We look for the pressure at which ZrHfC2 (R-3m) has a mean nearest-neighbour distance of 2.320 Å. A deviation of up to 0.002 Å is accepted. Each run is a SevenNet-l3i5 calculation with SevenNet. Runs are only possible at 0, 2.5, 5 and 10 GPa.

The first run, at 2.5 GPa, gives 2.329 Å. The last result is too high. The relevant physics is that pressure usually brings the atoms closer together. 5 GPa lies on the side this suggests. Its result is 2.321 Å. We have our setting. 5 GPa yields 2.321 Å, within range of 2.320 Å, after two runs.